Using VASP at the r2SCAN level, we calculate the band gap of 15 crystals of space group P2/c one at a time until a value of 4.24 eV, within 0.20 eV, is found. The mean nearest-neighbour distance of each candidate, known from earlier calculations, is listed below.

```
candidate  mean nearest-neighbour distance (Å)
Hf2SiGeO8                                1.751
CsKPtC2                                  2.146
ScNbO4                                   1.944
Ti2Si3Ge                                 2.554
TaNbAs4                                  2.604
SrCaSi4                                  2.586
NaAuTe4                                  2.757
TaAlO4                                   1.898
NbInO4                                   1.955
AlAgW2O8                                 1.870
TaBi2SbO8                                1.952
AuPdSn8                                  2.828
VGaO4                                    1.815
TiMoSi4                                  2.501
LiAuTe4                                  2.711
```

For crystals of space group P2/c, earlier data suggest that the band gap is mostly smaller where the mean nearest-neighbour distance is larger, which is used to direct the search. The first candidate, ScNbO4, gives a band gap of 3.98 eV. Since the result lies below the target, the next candidate should have a smaller mean nearest-neighbour distance. The choice is TaAlO4 (1.898 Å), giving 4.16 eV. The result agrees with 4.24 eV within the tolerance, so this crystal is the one sought.